A search is made among 13 crystals of space group I-42m for a formation energy of -0.6393 eV/atom, within 0.1000 eV/atom. One candidate at a time is calculated, with MACE-MPA-0 in MACE. Values of mean nearest-neighbour distance from earlier calculations are given for each candidate in the table below.

```
candidate   mean nearest-neighbour distance (Å)
BaRu2PbO6                                2.1548
BaZr2PbO6                                2.2533
Zn4TeSe2S                                2.4429
Be3HgO4                                  1.7650
LiMn2InTe4                               2.7645
CaRu2PbO6                                2.1052
ZrTiNb2O8                                1.9734
Cu3BiS4                                  2.3368
MnCu2SnSe4                               2.4755
LiMg2InS4                                2.4625
Zr2HfTaO8                                2.0352
SrRu2PbO6                                2.1289
LuYAl2O6                                 1.9671
```

The choice was guided by earlier results for crystals of space group I-42m: where the mean nearest-neighbour distance is larger, the formation energy is mostly higher as well.

A first calculation, for LuYAl2O6, gives -3.4166 eV/atom.

Below target, so the next candidate has a larger mean nearest-neighbour distance: MnCu2SnSe4 at 2.4755 Å, giving -0.3480 eV/atom.

Linear estimate: a mean nearest-neighbour distance of about 2.4272 Å. Nearest remaining candidate: Zn4TeSe2S, at 2.4429 Å. Result: -0.6704 eV/atom.

The target of -0.6393 eV/atom is met by this crystal. The search is complete after three runs.